To find the pressure that brings the lattice parameter a of TiSiTe2 (Pmm2) to 3.680 Å (within 0.002 Å), I ran a series of rev-vdW-DF2 calculations with VASP. The choice is limited to 0, 1.5, 3 and 4.5 GPa, so any answer has to be one of those.

The run at 0 GPa is the starting point, and it yields 3.722 Å.
At this point the result is too high. The physics helps here: pressure usually shortens the lattice parameters. So 3 GPa is the sensible next step, and it returns 3.691 Å.
The linear estimate through the last two runs is about 4.1 GPa. Running the nearest setting, 4.5 GPa, gives 3.680 Å.
The result is within the tolerance around the target, which ends the search after three runs.